Locating a crystal with a set basal-plane product of resistivity and mean free path among crystals of space group P-3m1

Which of 10 crystals of space group P-3m1 has a basal-plane product of resistivity and mean free path of 5.9 ×10⁻¹⁶ Ω m², within 0.3 ×10⁻¹⁶ Ω m²? Candidates are run in turn with PBE in VASP.

The candidates and their volumes per atom, as obtained in earlier calculations, are listed here.

```
candidate  volume per atom (Å³)
AuMo2                      16.5
Al3NiCu2                   12.9
FeNi2Pt                    12.6
BeAl2Ni3                   11.2
Al3Rh2Ru                   13.5
Al3RhRu2                   13.5
CoRu                       12.5
Al2CuRu3                   13.4
CdAg                       19.8
LaAl2Pb2                   29.0
```

Earlier results for crystals of space group P-3m1 show that those with a larger volume per atom mostly have a larger basal-plane product of resistivity and mean free path. This guides the choice of candidates. The search begins with AuMo2, for which the result is 11.4 ×10⁻¹⁶ Ω m². The result is too high. CoRu, with a smaller volume per atom (12.5 Å³), follows and gives 6.0 ×10⁻¹⁶ Ω m². This crystal meets the target, and no further candidates need to be checked.